### Locating a crystal of required density among crystals of two elements

Problem: from 15 crystals of two elements, find a crystal with a density of 5.2 g/cm³ (tolerance 0.2 g/cm³). The density is computed with PBE in the unnamed plane-wave code for one candidate at a time. The search is guided by the mean atomic mass, which is known for all candidates:

| candidate | structure | mean atomic mass (u) |
|---|---|---|
| Ge7Sn | P6_3mc | 78 |
| ReW | Pmma | 185 |
| AsI | CsCl type | 101 |
| SbS3 | P6/mmm | 54 |
| Mg2O | rutile | 22 |
| HgS | wurtzite | 116 |
| CsAs3 | R-3m | 89 |
| Zr2F3 | Pmmm | 48 |
| Hg2H | F-43m | 134 |
| B3P | Pm-3m | 16 |
| MgO | P3m1 | 20 |
| Pb2Cl3 | R-3c | 104 |
| Zn3F | P4/mmm | 54 |
| KCl | P4_2/mmc | 37 |
| ZrB | P6/mmm | 51 |

For crystals of two elements, earlier results indicate that a higher mean atomic mass mostly goes with a higher density. The search uses this relation.

1. We start with Zr2F3, which gives 3.5 g/cm³.
2. Since the value falls short of the target, we turn to a crystal with a higher mean atomic mass, Ge7Sn (78 u). Its result is 5.1 g/cm³.

This matches the target of 5.2 g/cm³ within the tolerance. The crystal sought has been found.